Value of the strain along [001] under uniaxial stress for a chosen band gap in GaInN2 (P-4m2)

At which strain along [001] under uniaxial stress does the band gap of GaInN2 (P-4m2) reach 1.09 eV, within 0.01 eV? GLLB-SC calculations in GPAW 26.7.0 answer this. All structures come from an earlier relaxation with PBEsol. Calculations are available only at the following settings: -2.4, -1.2, 0, +1.2 and +2.4 %.

The run at −1.2 % comes first and gives 1.13 eV. A second run is needed to find the direction, since the value is too high. At +1.2 % it gives 1.05 eV. The last two runs, joined by a straight line, meet the target at about 0.0 %. The run at 0 %, the nearest available, gives 1.09 eV. With this value inside the tolerance, the search is complete after three runs.